**Finding a crystal with a chosen electron affinity among films that contain arsenic**

The task is to find, among 11 films that contain arsenic, a crystal whose electron affinity is 4.10 eV within 0.05 eV. The calculations use HSE06@PBE in GPAW 26.7.0. They are done one candidate at a time. Structure relaxation was done separately, with r2SCAN.

Earlier calculations give the band gap of each candidate. The table lists these values.

```json
[
  {"candidate": "AlGa4As5(100)", "crystal structure": "Imm2", "film": "4.0 Å", "band gap (eV)": 2.4},
  {"candidate": "Al4GaAs5(010)", "crystal structure": "Cm", "film": "6.0 Å", "band gap (eV)": 1.0},
  {"candidate": "AlGa2AsP2(11-20)", "crystal structure": "P3m1", "film": "5.9 Å", "band gap (eV)": 1.1},
  {"candidate": "RbAsF6(11-20)", "crystal structure": "R-3", "film": "11.4 Å", "band gap (eV)": 8.1},
  {"candidate": "GaAlAs2(11-20)", "crystal structure": "R3m", "film": "10.1 Å", "band gap (eV)": 1.4},
  {"candidate": "AlIn2As2P(010)", "crystal structure": "Imm2", "film": "12.5 Å", "band gap (eV)": 1.7},
  {"candidate": "AlInAsP(11-20)", "crystal structure": "P3m1", "film": "8.2 Å", "band gap (eV)": 2.4},
  {"candidate": "Ga2InAs2P(100)", "crystal structure": "Imm2", "film": "4.1 Å", "band gap (eV)": 2.4},
  {"candidate": "Al2InAs3(11-20)", "crystal structure": "P3m1", "film": "4.1 Å", "band gap (eV)": 2.5},
  {"candidate": "Al2GaAs3(11-20)", "crystal structure": "P3m1", "film": "6.0 Å", "band gap (eV)": 1.0},
  {"candidate": "AlIn2As3(100)", "crystal structure": "I-4m2", "film": "8.4 Å", "band gap (eV)": 1.7}
]
```

For films that contain arsenic, band gap and electron affinity tend to move in opposite directions. A larger band gap mostly means a smaller electron affinity. This trend steers the search. The search begins with AlInAsP(11-20), which gives 3.47 eV. Too low. The next choice is Al4GaAs5(010), whose band gap is smaller, at 1.0 eV. Its result is 4.70 eV. We are above the target. We pick a crystal with a larger band gap. That is AlIn2As2P(010), with 1.7 eV, and it gives 3.61 eV. Drawing a straight line through the last two results gives about 1.4 eV for the band gap. Of those left, GaAlAs2(11-20) (1.4 eV) is nearest: 4.07 eV. This is the crystal we wanted. No further candidates are needed.